Which strain along [1-100] under uniaxial stress yields the wanted Drude plasma energy in Ru (hcp)

Which strain along [1-100] under uniaxial stress gives Ru (hcp) a Drude plasma energy of 8.84 eV? A deviation of up to 0.01 eV is accepted. The Drude plasma energy is calculated with PBEsol in the unnamed code. Calculations can be done for 0, +1.2, +2.4 and +3.6 % and for no other setting.

At 0 %, the result is 8.91 eV.

The result is too high, and the first run sat at the edge of the range. So only one direction is left. Running +2.4 % gives 8.76 eV.

A straight line through the last two results points to +1.1 %. The nearest setting we can use is +1.2 %. It gives 8.84 eV.

This meets the target, 8.84 eV, within the tolerance. The search took three runs.